The elastic constant C12 of crystals that contain silver and the search for a target value

The aim was to find, among 12 crystals that contain silver, a crystal with an elastic constant C12 of 184 GPa within 6 GPa. Calculations used PET-OMat-S in UPET 0.3.1, one candidate after another.

Earlier calculations give the formation energy of every candidate. These values are listed below.

```
candidate   structure  formation energy (eV/atom)
Ni2Cu3Ag3       P-6m2                      0.2727
Mg3Ag2S4        P-43m                     −0.8770
Co5Ni4Ag         P3m1                      0.1101
AgMo3      Cu3Au type                      0.4056
TaCo2Ag       Heusler                      0.1088
In4CuAg          I422                      0.0053
CuAg2Sn          P3m1                      0.1414
InNi3AgBi        P3m1                      0.0956
SrCoAgAs2      P4/nmm                     −0.5492
Al3CoNiAg        P3m1                     −0.3489
HfAg3      Cu3Au type                      0.1988
AgAuI2            R3m                     −0.2109
```

Among crystals that contain silver, a higher formation energy mostly goes with a higher elastic constant C12, according to earlier results. This trend guided the search.

We began with In4CuAg, which gives 42 GPa. The result falls short of the target. AgMo3, with its higher formation energy of 0.4056 eV/atom, gives 180 GPa. This is the crystal that was sought.